## A screen of point defects in crystals that contain indium for a chosen defect formation energy

The aim is to find, among 12 point defects in crystals that contain indium, a crystal with a defect formation energy of 2.297 eV, accepted within 0.100 eV. Each candidate is calculated separately with PBE, using GPAW. Earlier calculations provide the maximum shift of a host atom for every candidate, as shown in the following table.

```
candidate     crystal structure                                            defect  max. shift of a host atom (Å)
Al2In4Sb3As3                 Cm        As vacancy (site 2 of 3), cell of 23 atoms                           0.71
AlInAsP                     R3m                      Al vacancy, cell of 27 atoms                           0.61
In6As5P                    P3m1  P-on-As antisite (site 2 of 5), cell of 36 atoms                           0.07
AlGaIn2As4                 Pmm2               In-on-Al antisite, cell of 32 atoms                           0.15
KInBr2                    P-3m1                 Br interstitial, cell of 37 atoms                           0.73
Al3InAs4                   Amm2                      In vacancy, cell of 31 atoms                           0.43
GaInSe2                       –               In vacancy, sheet, cell of 31 atoms                           0.78
Ga2InAu2               P6_3/mmc               Au-on-In antisite, cell of 30 atoms                           0.05
GaInTeSe                      –        Ga-on-Te antisite, sheet, cell of 36 atoms                           0.08
Al3InP4                    Amm2                P-on-In antisite, cell of 32 atoms                           0.18
InCuSeS                     R3m                 Cu interstitial, cell of 29 atoms                           0.17
In2AsP                      R3m        As vacancy (site 1 of 2), cell of 31 atoms                           0.21
```

The choice of candidates is guided by earlier results for point defects in crystals that contain indium: there, a larger maximum shift of a host atom mostly comes with a higher defect formation energy. Starting with the In vacancy in GaInSe2, the calculated defect formation energy is 2.821 eV. Since the value is too high, a candidate with a smaller maximum shift of a host atom is chosen next. This is the Al vacancy in AlInAsP, whose maximum shift of a host atom is 0.61 Å, and its result is 3.924 eV. The value for the Al vacancy in AlInAsP went in the wrong direction, despite what the maximum shift of a host atom suggested. The maximum shift of a host atom alone does not fix the result, so the search carries on. Because the value is too high, the search turns to the As vacancy in In2AsP, which has a smaller maximum shift of a host atom (0.21 Å). The calculation gives 2.268 eV. That meets the target of 2.297 eV within the tolerance, and the search stops after three runs.